17 crystals that contain titanium. Looking for a maximum zone-centre phonon frequency without LO shift of 674 cm⁻¹ (within 20 cm⁻¹). One calculation per candidate, PET-OMat-S in UPET 0.3.1. Volume per atom of the candidates, from earlier calculations:

```
candidate      structure  volume per atom (Å³)
TiFe2Sn          Heusler                 13.80
TiTaSi2           P4/mmm                 16.83
Ti3MoN4             Cmmm                  9.73
CaTiB4C4            P4/m                  9.41
La2ScTiO6         P4/mmm                 12.97
Hf3Ti2NbN6          Amm2                 10.94
ZrTi2Mo2N5          C2/m                 10.39
Ti2TaNbSi4          Pmmm                 15.45
Ti3AlRu2          P4/mmm                 15.08
TiAlCoRh            P4mm                 13.46
TiCuW2               R3m                 15.62
TiTaAg2             P2/m                 17.50
Ti2Ni       antifluorite                 16.64
TiAl2W            I4/mmm                 15.63
Ti3Nb2WN6           Cmmm                 10.27
TiCrN2             P-3m1                  9.21
Ti2RuMo          Heusler                 15.19
```

For crystals that contain titanium, a larger volume per atom mostly goes with a lower maximum zone-centre phonon frequency without LO shift. That is from earlier results. We use it to pick the next candidate.

First calculation, Ti3AlRu2: 329 cm⁻¹. Too low a result points to a smaller volume per atom, and Hf3Ti2NbN6, at 10.94 Å³, is calculated next, yielding 678 cm⁻¹. Hf3Ti2NbN6: 678 cm⁻¹. On target. Finished.